Which of 10 crystals of three elements has a formation energy of -1.487 eV/atom, within 0.050 eV/atom? We calculate the formation energy candidate by candidate with MACE-MPA-0 in MACE 0.3.16.

Before the search starts, we list the mean nearest-neighbour distance of each candidate from earlier calculations.

```
candidate         mean nearest-neighbour distance (Å)
NiCu3Ir2 (P-3m1)                                 2.57
FeCoAs2 (Pmn2_1)                                 2.31
TaFeP (Pnma)                                     2.35
Sn3CO8 (C2)                                      1.78
YMgGe (Cmcm)                                     2.88
MnCoNi6 (R-3m)                                   2.43
TaNbS5 (I4mm)                                    2.34
AlCu2Ru (P4/mmm)                                 2.57
Co4Ni3Cu (P-4m2)                                 2.49
MgCu2O4 (spinel)                                 2.00
```

Earlier results indicate that, among crystals of three elements, the formation energy is mostly higher when the mean nearest-neighbour distance is larger. We let this guide the search. Candidate one is MgCu2O4, which yields -1.152 eV/atom. This is too high, so we take a crystal with a smaller mean nearest-neighbour distance next: Sn3CO8, whose mean nearest-neighbour distance is 1.78 Å. It gives -1.517 eV/atom. That is within the tolerance, so the search has found its crystal.